Task: find which of 10 crystals of three elements had a transverse speed of sound of 2.75 km/s, within 0.06 km/s. The transverse speed of sound was calculated with LDA in Quantum ESPRESSO, one candidate at a time. For each candidate the volume per atom had been calculated before. The table gives these values.

```
candidate         structure  volume per atom (Å³)
Pb4SeS3               Pm-3m                 25.56
Sc4CuAg3              Im-3m                 17.97
MgBe2As2              P-3m1                 15.26
Ba3ZnCd2              P-3m1                 32.77
NbRuSi         half-Heusler                 16.43
In3As2P               I-4m2                 26.47
TiAlN2               P4/mmm                  8.73
BaLiH3     cubic perovskite                 11.86
Zn4TeO7               F-43m                 13.02
TiAlCu2             Heusler                 12.76
```

For crystals of three elements, earlier results showed volume per atom and transverse speed of sound moving in opposite directions: where the volume per atom was larger, the transverse speed of sound was mostly lower. The candidates were chosen accordingly. The first crystal calculated was In3As2P, with a result of 2.31 km/s. Since the value was too low, the next candidate needed a smaller volume per atom. Pb4SeS3, at 25.56 Å³, was run and gave 2.03 km/s. Contrary to the guide, Pb4SeS3 gave a result further from the target, which showed that the volume per atom was not all that counted. Search continued. To bring the value up toward the target, a smaller volume per atom was tried: Sc4CuAg3, at 17.97 Å³, which gave 2.32 km/s. To bring the value up toward the target, a smaller volume per atom was tried: MgBe2As2, at 15.26 Å³, which gave 3.46 km/s. A linear estimate gave a volume per atom of about 16.95 Å³ for the target. Among the remaining crystals, NbRuSi (16.43 Å³) came nearest. It gave 2.77 km/s. Done: NbRuSi, at 2.77 km/s, met the target after five runs in all.